The task is to find, among 8 crystals of space group Pmc2_1 that contain tin, one whose density is 12.31 g/cm³ within 0.10 g/cm³. The density comes from PBE calculations in the unnamed code, run for one candidate at a time. The table below gives the known mean atomic mass of each candidate.

\begin{tabular}{lr}
\hline
candidate & mean atomic mass (u) \\
\hline
InAuSnO4 & 70.64 \\
Pt2SiSn & 134.24 \\
NiPdSn2 & 100.63 \\
InAgSnO4 & 57.91 \\
InCuSnO4 & 51.58 \\
MgZnSnO4 & 38.91 \\
NaInSnO4 & 45.79 \\
LiInSnO4 & 43.50 \\
\hline
\end{tabular}

For crystals of space group Pmc2_1 that contain tin, earlier results link a higher mean atomic mass to a higher density in most cases. This is used to pick the next candidate.

The search begins with InAgSnO4, which gives 6.99 g/cm³. The result is below the target, so I moved to a crystal with a higher mean atomic mass, namely Pt2SiSn at 134.24 u. It gives 12.29 g/cm³. The calculation for Pt2SiSn gives 12.29 g/cm³, which meets the target of 12.31 g/cm³ after two runs.